To find the biaxial strain in the (0001) plane at which the density of Ba2LaSbO6 (R-3) comes to 6.191 g/cm³ (within 0.010 g/cm³), I did a series of PBE calculations with SIESTA. Keep in mind that the calculations can only be done at -2, -1, 0, +1 and +2 %.

I started at 0 %, which gave 6.231 g/cm³. With the current value too high, and given that stretching a crystal usually lowers its density, the sensible next step was +2 %. It produced 6.086 g/cm³. Going by a straight line through the last two points, about +0.6 % should hit the target. The nearest setting, +1 %, gave 6.162 g/cm³. Neither of the adjacent settings 0 % and +1 % gets within the tolerance, although 6.191 g/cm³ lies between what they give. The best of them is +1 %, with 6.162 g/cm³. By linear interpolation the target would be reached at about +0.6 %, which is not one of the available settings.

For reference, here are all of these runs in a table, in the order they were done.

| strain (%) | density (g/cm³) |
|---|---|
| 0 | 6.231 |
| 2 | 6.086 |
| 1 | 6.162 |